At which volume per atom does the band gap of PbS (zinc blende) come to 1.19 eV, within 0.01 eV? This is answered with r2SCAN in the unnamed plane-wave code. Values can be obtained at 33.811, 34.525, 34.89, 35.244, 36.683, 37.048, 38.126 and 38.481 Å³, but not in between.

A first run is made at 37.048 Å³. The result is 1.13 eV.
This lies below the target. To find the direction, a second run is made at 34.525 Å³. The result is 0.97 eV.
A straight line through the last two points crosses the target at about 37.99 Å³. The run at 38.126 Å³, the nearest setting, gives 1.19 eV.
This is within the tolerance. The search ends here.